The task is to find the pressure at which the band gap of LiH (rock salt) reaches 3.96 eV, within 0.01 eV. We answer this with HSE06 calculations in Quantum ESPRESSO. The geometries come from an earlier relaxation with PBEsol. The available settings are 0, 5, 10 and 20 GPa. Nothing in between can be computed.

The first setting is 0 GPa, which gives 4.03 eV. The first run used the setting at one end of the range, and its result was already too high. That leaves only the settings on one side, so the next run uses 5 GPa, which gives 3.96 eV. This is within the tolerance of the target, so the search stops here.